Sought is the biaxial strain in the (0001) plane at which GaCuO2 (P6_3/mmc) has a band gap of 0.67 eV, within 0.01 eV. Calculations with PBE in FLEUR are used. Calculations can be carried out only at -0.8, 0, +0.8 and +1.6 %.

The calculation at -0.8 % yields 0.79 eV. The opening run at the outermost setting gave too high a value. The search was accordingly continued on the only side left, with 0 %, for which 0.75 eV was obtained.

The linear estimate based on the last two runs is +1.60 %. Taking the nearest available setting, +1.6 %, yields 0.67 eV. Since the target is reached within the tolerance, the search is complete.